# Finding the pressure that gives Mg (hcp) the mean nearest-neighbour distance we want

You wanted to know at which pressure Mg (hcp) has a mean nearest-neighbour distance of 3.0382 Å, to within 0.0060 Å. I ran revTPSS in VASP 6.6.1 at several settings to find out. Only 0, 1.5, 3 and 6 GPa are available as settings for these runs.

The run at 0 GPa came first, with 3.1688 Å. With the current value too high, and given that pressure usually brings the atoms closer together, the sensible next step was 3 GPa. It produced 3.0959 Å.

A straight line through the last two runs reaches the target at about 5.4 GPa. The nearest setting available is 6 GPa, which gave 3.0389 Å. Since that falls inside the tolerance, no further runs were needed. In total it took three runs.